The target was a minimum optical phonon frequency of 68 cm⁻¹, with a tolerance of 1 cm⁻¹, and the candidates were 11 crystals of space group Pm. Each run used LDA in CP2K and covered a single candidate. Before the search, we gathered the volume per atom of each candidate from earlier calculations:

```
candidate    volume per atom (Å³)
Zn4Te3Se                   25.908
Si7Ge                      19.801
CdSnTeSe                   26.323
Al2Ga2SbAs3                23.615
ZrSnSe2S2                  23.290
Al2Ga2SbP3                 21.672
GeSnSe2                    24.149
ZnSnTeSe                   27.293
Al2In2SbP3                 24.326
Ga4Te3Se                   27.961
CdCoSb2S2                  20.027
```

For crystals of space group Pm, earlier results indicated that a larger volume per atom mostly went with a lower minimum optical phonon frequency. We used this to choose among the candidates.

Starting with Al2Ga2SbAs3, we found a minimum optical phonon frequency of 57 cm⁻¹. The last value fell short of the target, so Al2Ga2SbP3, with its smaller volume per atom of 21.672 Å³, was calculated next, giving 64 cm⁻¹. According to a straight line through the two latest points, the target corresponded to a volume per atom near 20.562 Å³. We chose CdCoSb2S2, whose volume per atom of 20.027 Å³ came closest, and obtained 68 cm⁻¹. The result was within the tolerance of the target, which identified this crystal as the one sought.